A target minimum direct gap of 1.79 eV for ZnSe (zinc blende), within 0.04 eV, is approached by varying the thickness of a film with (110) faces, with each run computed using PBE in GPAW 26.7.0. The geometries used here were obtained from an earlier relaxation with PBEsol. The accessible settings were limited to 4, 8, 11.9 and 15.9 Å, and no intermediate values were considered.

An initial run at 8 Å yields 1.96 eV. Since the value is too high and its dependence on the setting is not yet known, a run at 4 Å is added, giving 2.44 eV. The last step went in the wrong direction, so 11.9 Å, on the other side, is tried next, giving 1.79 eV. The target of 1.79 eV is thus met within the tolerance, and no further runs were required.

The calculations described above are collected below, ordered as they were performed.

| thickness (Å) | minimum direct gap (eV) |
|---|---|
| 8 | 1.96 |
| 4 | 2.44 |
| 11.9 | 1.79 |